Calculations with PBE in VASP 6.6.1, done one candidate at a time, were used to find which of 9 crystals of four elements has a density of 3.56 g/cm³, within 0.50 g/cm³.

Known beforehand for each candidate is its mean atomic mass:

\begin{tabular}{lrr}
\hline
candidate & structure & mean atomic mass (u) \\
\hline
Sr2HfSnO6 & P4/mbm & 56.84 \\
ZrHfSi2O8 & P1 & 37.82 \\
Cd2SeSO8 & Pm & 38.65 \\
LaAlInAu3 & P2/m & 145.27 \\
Sr2ZnWS6 & Fm-3m & 61.68 \\
Ti2Ta2NbCo5 & P4/mmm & 84.52 \\
Pt5IrSiGe2 & Pm & 149.00 \\
Hf2TiMoSi4 & Pm & 76.64 \\
LuYIr6C4 & P6/mmm & 122.10 \\
\hline
\end{tabular}

The choice is guided by earlier results for crystals of four elements, where a higher mean atomic mass mostly came with a higher density.

The calculated density of Sr2HfSnO6, the first candidate, is 6.83 g/cm³. Too high. Moving to a lower mean atomic mass, I ran ZrHfSi2O8 (mean atomic mass 37.82 u) and got 2.67 g/cm³. Fitting a line through the last two results gives a mean atomic mass of roughly 41.89 u. Of the remaining crystals, Cd2SeSO8 comes closest with 38.65 u, and gives 4.66 g/cm³. Result after three runs: no hit. Based on the values so far and the search rule, the crystal being sought should have a mean atomic mass between 37.82 u and 38.65 u, but none of the untried candidates falls in that range. Closest was ZrHfSi2O8 at 2.67 g/cm³.